# Search over biaxial strain in the (001) plane for the band gap of SiTe2 (Ibam)

SiTe2 (Ibam): vary biaxial strain in the (001) plane until the band gap is 0.47 eV (tolerance 0.01 eV). Calculated with r2SCAN+D3(BJ) using the unnamed code. Runs are available only at -1.5, -0.75, 0, +0.75 and +1.5 %.

Start at 0 %. Result: 0.42 eV.

Value too low. Probe at +1.5 % to find the direction: 0.51 eV.

Estimate by straight line: +0.83 %. Next run at +0.75 %: 0.47 eV.

The result is close enough to 0.47 eV. Search ends.